# Finding the share of Mg replaced by Cd that gives MgZnO2 (P3m1) a set mean nearest-neighbour distance

Using SIESTA 5.4.2 with PBEsol, we change the share of Mg replaced by Cd for MgZnO2 (P3m1) until its mean nearest-neighbour distance lies within 0.0020 Å of 2.0061 Å. No setting other than 0, 33.3, 66.7 and 100 % can be run.

We start at 33.3 % and obtain 1.9909 Å. Too low. With a single point the direction is unknown, so we try 100 %, which gives 2.0225 Å.

A straight line through the last two results points to roughly 65 %. We take 66.7 %, the nearest setting available, and get 2.0051 Å. The result is close enough to 2.0061 Å, and the search ends here.